For HfO2 (P2_1/c), the band gap depends on the thickness of a film with (001) faces. The aim is a band gap of 4.284 eV, within 0.002 eV. We calculate it with PBE in the unnamed plane-wave code. Runs are possible at 5.3, 7.9, 10.6 and 13.2 Å, and at no other setting.

The search starts at 13.2 Å, which gives 3.809 eV. The value from the first run is too low. That run used the outermost setting, so nothing lies further in that direction. We therefore turn to 10.6 Å, and obtain 4.279 eV. The last step went the right way, but not far enough. The next run is at 7.9 Å, further on. It gives 4.284 eV. The target of 4.284 eV is thus met. The search required three runs.